The question addressed here is what biaxial strain in the (0001) plane gives CdTe (wurtzite) a strain normal to the plane of −0.32 %, within 0.07 %. It is answered by a sequence of Stillinger-Weber calculations in LAMMPS. Calculations are available only at the following settings: -1, -0.5, +0.5 and +1 %.

At −1 %, the initial calculation yields 0.73 %. So far the result is too high. It is known that a crystal that is stretched in a plane usually gets thinner across it. The search therefore moves to −0.5 %, which yields 0.37 %.

A straight line through the last two runs reaches the target at about +0.46 %. The nearest available setting is +0.5 %, which gives −0.36 %. This is close enough to the target of −0.32 % to satisfy the tolerance. The search therefore ends, having required three runs.